# Screening crystals of the Cu3Au type that contain silver by shear modulus

Which of 9 crystals of the Cu3Au type that contain silver has a shear modulus of 33 GPa, within 3 GPa? The shear modulus is calculated with PET-OMat-S in UPET for one candidate at a time. For each candidate the volume per atom is already known from earlier work of this kind and appears in the table that follows.

```
candidate,volume per atom (Å³)
AgPt3,16.0
Fe3Ag,13.4
AgRu3,14.6
AgAu3,17.9
AgMo3,15.9
CaAg3,21.4
Cu3Ag,13.3
Ti3Ag,17.2
AgRh3,14.9
```

For crystals of the Cu3Au type that contain silver, previous results indicate that the shear modulus is mostly lower where the volume per atom is larger. The search uses this to select candidates.

First, CaAg3 is calculated. Its shear modulus comes out as 8 GPa. Since the value is too low, Ti3Ag is chosen next for its smaller volume per atom of 17.2 Å³. It yields 25 GPa. A linear estimate from the last two results places the target near a volume per atom of 15.2 Å³. The closest remaining candidate is AgRh3, at 14.9 Å³, which yields 77 GPa. The last two results, joined by a straight line, point to a volume per atom of about 16.8 Å³. The next candidate is AgPt3, whose volume per atom of 16.0 Å³ comes closest, and it gives 57 GPa. After four runs, the search closes without a crystal of the required kind. The rule applied throughout, together with the values obtained, points to a volume per atom between 16.0 Å³ and 17.2 Å³, yet no remaining candidate lies in that range. Of the computed crystals, Ti3Ag comes nearest, with 25 GPa.